**The surface energy we want: a search through films that contain indium**

The question is which of 11 films that contain indium has a surface energy of 0.65 J/m², within 0.04 J/m². I calculate the surface energy with MACE-MPA-0 in MACE, one candidate at a time.

We already have the mean nearest-neighbour distance for every candidate from earlier calculations. They are:

| candidate | crystal structure | film | mean nearest-neighbour distance (Å) |
|---|---|---|---|
| InN(110) | rock salt | 9.9 Å | 2.2873 |
| InTe(10-10) | NiAs type | 7.5 Å | 3.0759 |
| In2Ni3Bi2(001) | C2/m | 15.4 Å | 2.6192 |
| GaIn3As4(11-20) | R3m | 6.5 Å | 2.5786 |
| InPtSn(010) | Pmmn | 4.5 Å | 2.7463 |
| In5SbAs4(100) | I-4m2 | 8.8 Å | 2.6756 |
| Al3InN4(010) | Cm | 6.4 Å | 1.8755 |
| ScInN2(010) | Cm | 7.1 Å | 2.0676 |
| InAs(110) | zinc blende | 8.6 Å | 2.6513 |
| GaIn2As3(100) | Imm2 | 6.3 Å | 2.5372 |
| ScZnInO4(11-20) | R3m | 8.6 Å | 2.0196 |

I let earlier results for films that contain indium guide the choice. In those, the surface energy is mostly lower where the mean nearest-neighbour distance is larger. InN(110) goes first, at 1.46 J/m². The value is too high. Next is InPtSn(010), with a larger mean nearest-neighbour distance of 2.7463 Å, and it gives 0.66 J/m². That is within the tolerance, so this is the crystal the search was for.